Calculations with PBEsol+D3 in SIESTA 5.4.2 were used to find the share of Ga replaced by Al at which GaAs (wurtzite) has a lattice parameter b of 6.919 Å, within 0.001 Å. The settings at which runs are possible are limited to 0, 25, 50, 75 and 100 %.

A first run was made at 50 % and gave 6.929 Å. Too high a value was obtained, and one run does not show which way to go. A second run at 75 % gave 6.935 Å. The last two runs, joined by a straight line, reach the target at about 8 %. The run at 0 %, the nearest available setting, gave 6.919 Å. The target of 6.919 Å is met within the tolerance, so no further runs were needed.